# Screening of crystals of space group P-1 that contain oxygen for a target Young's modulus

Calculations with MACE-MPA-0 in MACE 0.3.16 are made, candidate by candidate, to find which of 10 crystals of space group P-1 that contain oxygen reaches a Young's modulus of 104.9 GPa within 10.0 GPa.

Earlier calculations give the formation energy of every candidate, as listed in the following table.

| candidate | formation energy (eV/atom) |
|---|---|
| Ba2ZrHfAg4O8 | -2.107 |
| HfSiSn2O8 | -2.361 |
| LuGaAg2O4 | -1.888 |
| BiSbP2O10 | -1.788 |
| HfSi2GeO8 | -2.679 |
| MgGe2O5 | -2.080 |
| Rb4GeO4 | -1.714 |
| Hf2SiSnO8 | -2.837 |
| HfSiGe2O8 | -2.438 |
| Sc2Al4GaInO12 | -2.776 |

Earlier results for crystals of space group P-1 that contain oxygen show that those with a higher formation energy mostly have a lower Young's modulus. For crystals of space group P-1 that contain oxygen, this is used to guide the choice.

Calculation of the first candidate, HfSiGe2O8, yields 321.1 GPa. With the result too high, Rb4GeO4 is calculated next, as its formation energy of -1.714 eV/atom is higher. The value obtained is 24.6 GPa. A straight-line estimate through the last two results gives a formation energy of about -1.910 eV/atom. The nearest remaining candidate, LuGaAg2O4 at -1.888 eV/atom, yields 109.4 GPa. This is the crystal that was looked for. The search is concluded after three runs.